The question addressed was at which pressure the density of PbS (rock salt) attains 7.66 g/cm³, within 0.03 g/cm³. It was answered by r2SCAN calculations performed with GPAW. No runs can be carried out except at 0, 1.5, 3 and 4.5 GPa.

At 0 GPa, a value of 7.48 g/cm³ was obtained in the first run. A value that is too low has been obtained up to this point. Since pressure raises the density, the setting 1.5 GPa is selected next, and the result is 7.66 g/cm³. The tolerance is met, and the search is concluded with two runs in total.